At which pressure does the density of Zr2HfTiO8 (P2) come to 5.73 g/cm³, within a tolerance of 0.01 g/cm³? To answer this, a series of PBEsol calculations was run in VASP. Calculations are available only at 0, 1.5, 3 and 6 GPa, so the answer can be given only in terms of these settings.

The search begins at 0 GPa, where the calculation yields 5.55 g/cm³.

The present value is too low. Given that pressure raises the density, the appropriate step is towards 3 GPa, and the run at that setting returned 5.64 g/cm³.

Drawing a straight line through the two most recent runs places the target at roughly 6.0 GPa, so the next run is made at the nearest available setting, 6 GPa, and gives 5.73 g/cm³.

This lies within the tolerance of the target, and the search therefore ends here.